The Fermi velocity across crystals of space group R-3m that contain carbon and the search for a target value

Among 8 crystals of space group R-3m that contain carbon, we look for a Fermi velocity of 2.955 ×10⁵ m/s, allowing a tolerance of 0.200 ×10⁵ m/s. The Fermi velocity is computed with PBEsol in SIESTA, one candidate at a time. The crystal structures had been relaxed with PBE before these calculations.

As a guide, the known values of the mean atomic mass are listed below for each candidate.

| candidate | mean atomic mass (u) |
|---|---|
| TaWC2 | 97 |
| Nb2CN | 53 |
| HfCrC2 | 64 |
| TiNbC2 | 41 |
| Ti2C | 36 |
| HfTaC2 | 96 |
| TiWC2 | 64 |
| NbVC2 | 42 |

Earlier results for crystals of space group R-3m that contain carbon show a tendency for the Fermi velocity to be higher when the mean atomic mass is higher. This is used to guide the selection. A first calculation for NbVC2 yields 4.781 ×10⁵ m/s. Because this is too high, the search moves to Ti2C, a crystal with a lower mean atomic mass of 36 u. Its result is 2.894 ×10⁵ m/s. This crystal matches the target of 2.955 ×10⁵ m/s within the tolerance and is the one that was looked for.